This memo reports a search among 12 crystals of space group Pmmm that contain carbon for one with a density of states near the Fermi level of 0.818 states/eV per atom, to within 0.020 states/eV per atom. Candidates are calculated one after another with PBE using VASP 6.6.1. Listed below is the mean atomic mass of each candidate, known in advance.

```json
[
  {"candidate": "HfWSiC", "mean atomic mass (u)": 101},
  {"candidate": "Cu3SeC", "mean atomic mass (u)": 56},
  {"candidate": "VCr3C4", "mean atomic mass (u)": 32},
  {"candidate": "Hf4P3C", "mean atomic mass (u)": 102},
  {"candidate": "ZrTaC2", "mean atomic mass (u)": 74},
  {"candidate": "ZrTi2VC4", "mean atomic mass (u)": 36},
  {"candidate": "ZrHf3AsC3", "mean atomic mass (u)": 92},
  {"candidate": "Cr3NiC4", "mean atomic mass (u)": 33},
  {"candidate": "Cr3FeC4", "mean atomic mass (u)": 32},
  {"candidate": "Cu3CS", "mean atomic mass (u)": 47},
  {"candidate": "ZrHf3PC3", "mean atomic mass (u)": 87},
  {"candidate": "NbCr3C4", "mean atomic mass (u)": 37}
]
```

As earlier results for crystals of space group Pmmm that contain carbon show, a higher mean atomic mass usually means a lower density of states near the Fermi level. Candidates are chosen with this in mind.

Starting with ZrHf3AsC3 gives a density of states near the Fermi level of 0.231 states/eV per atom.

That is too low, so a crystal with a lower mean atomic mass is next: VCr3C4, with a mean atomic mass of 32 u. It gives 0.927 states/eV per atom.

Linear estimate from the last two results: a mean atomic mass of about 41 u. The closest candidate left is NbCr3C4, at 37 u, which yields 0.813 states/eV per atom.

Target of 0.818 states/eV per atom met. This crystal is the one the search was after.